This section looks for the biaxial strain in the (010) plane that gives ZnBeTeSe (Pmm2) a minimum direct gap of 2.596 eV, allowing a tolerance of 0.030 eV. The calculations were carried out with TASK in VASP. Before these calculations, the structures were relaxed using a different method, r2SCAN. Because the available runs cover just -3, -2, -1 and 0 %, the question can only be answered to the resolution of these settings.

The first run, at -3 %, gives 2.195 eV. The first run used the setting at one end of the available range, and the value it gave was too low. This meant that only the settings on one side of it were left to try, so the next run used -1 %, which gave 2.603 eV. As this falls within the tolerance, no further runs were needed.